Biaxial strain in the (0001) plane required for a given c-axis Drude plasma energy of Mg (hcp)

For Mg (hcp), the biaxial strain in the (0001) plane is varied until the c-axis Drude plasma energy equals 8.4 eV within 0.1 eV. Each run uses r2SCAN in the unnamed code. Runs are possible only at the following settings: -3, -1.5, 0, +1.5 and +3 %.

The search starts at 0 %, which gives 7.8 eV. The value is too low. With a single run the direction is unknown, so a second run follows at +3 %, giving 7.2 eV. The last two runs define a straight line that meets the target at about −3.0 %. At −3 %, the nearest setting available, the result is 8.4 eV. The result matches 8.4 eV within the tolerance. The search ends here.